**Reaching a target volume per atom in Y2Sc2InN5 (I4/mmm) by adjusting the biaxial strain in the (001) plane**

For Y2Sc2InN5 (I4/mmm), the aim is a volume per atom of 12.405 Å³, within 0.020 Å³. The biaxial strain in the (001) plane is varied, and each setting is calculated with PBEsol in VASP. No settings other than -2.4, -1.6, -0.8 and 0 % can be run.

A first run at 0 % gives 12.818 Å³. Because stretching a crystal usually gives it more volume, the search can respond to a value that is too high in a definite way. It continues with −0.8 %. That run gives 12.677 Å³.

Fitting a straight line through the last two runs suggests about −2.34 %. At −2.4 %, the nearest available setting, the value is 12.400 Å³. This meets the target of 12.405 Å³ within the tolerance. Three runs were needed in total.